For KNaNiF4 (I4mm), the biaxial strain in the (110) plane was sought at which the volume per atom equalled 13.62 Å³ to within 0.03 Å³. The runs used r2SCAN in VASP. The set of settings at which runs could be made was restricted to -2, -1, 0, +1 and +2 %.

A first calculation was made at 0 %. The result was 13.76 Å³.

The run left the value too high. As stretching a crystal usually gives it more volume, the setting was moved to -1 %, and the result was 13.61 Å³.

This met the tolerance, and no further runs were needed. In total, two runs were made.